Searching among crystals of two elements for a crystal with a chosen maximum zone-centre phonon frequency without LO shift

This search looks among 10 crystals of two elements for a maximum zone-centre phonon frequency without LO shift of 314 cm⁻¹ within 10 cm⁻¹. Each candidate is calculated in turn with r2SCAN+D3(BJ) in the unnamed plane-wave code.

Listed here is volume per atom for the candidates, as found in earlier calculations.

| candidate | volume per atom (Å³) |
|---|---|
| In2Te3 (Cmc2_1) | 34.032 |
| AlP (zinc blende) | 20.311 |
| SnO2 (CdI2 type) | 13.310 |
| BiS2 (C2/m) | 23.978 |
| SrO2 (Cmcm) | 17.108 |
| ZrO2 (R-3m) | 13.537 |
| NbTe2 (R3m) | 26.882 |
| CdCl2 (CdI2 type) | 24.831 |
| SnF4 (C2/c) | 11.477 |
| InAs (zinc blende) | 28.082 |

Guiding the choice is a rule from earlier results for crystals of two elements: as volume per atom rises, maximum zone-centre phonon frequency without LO shift mostly falls.

For the first candidate, InAs, the maximum zone-centre phonon frequency without LO shift comes out at 214 cm⁻¹. Too low. Next is CdCl2, whose volume per atom of 24.831 Å³ is smaller, with a result of 231 cm⁻¹. Since the result is too low, BiS2 is chosen next for its smaller volume per atom of 23.978 Å³, and it gives 498 cm⁻¹. After three runs, the search has not found the wanted crystal. The results so far, together with the rule that guided the search, place its volume per atom between 23.978 Å³ and 24.831 Å³, yet none of the untried candidates falls in that range. The closest result came from CdCl2, with 231 cm⁻¹.